# Matching a set uniaxial stress for Zr2HfTiO8 (Pm) by varying the strain along [001] under uniaxial stress

The uniaxial stress of Zr2HfTiO8 (Pm) is calculated at several values of strain along [001] under uniaxial stress with LDA in SIESTA, until it reaches 0.41 GPa to within 0.04 GPa. Calculations are available only at -1, -0.5, +0.5 and +1 %.

A first run at +0.5 % yields 0.20 GPa. At this stage the result is too low. It is known that more stretching needs more tensile stress, so the search moved to +1 %, which gave 0.40 GPa. That is close enough to the target of 0.41 GPa, and the search stops after two runs.